This workflow looks for the strain along [100] under uniaxial stress that brings the volume per atom of HfGeSe4 (I4_1/a) to 22.435 Å³, with a tolerance of 0.010 Å³. The calculations use PBEsol in VASP 6.6.1. The set of settings for which runs can be carried out is fixed to -1.2, 0, +1.2 and +2.4 %.

The first run, at 0 %, gives 22.245 Å³.

The next setting follows from the fact that stretching a crystal usually gives it more volume. Since the value so far is too low, the run is made at +2.4 %, and the result is 22.434 Å³.

With this result inside the tolerance, the workflow stops, having used two runs in total.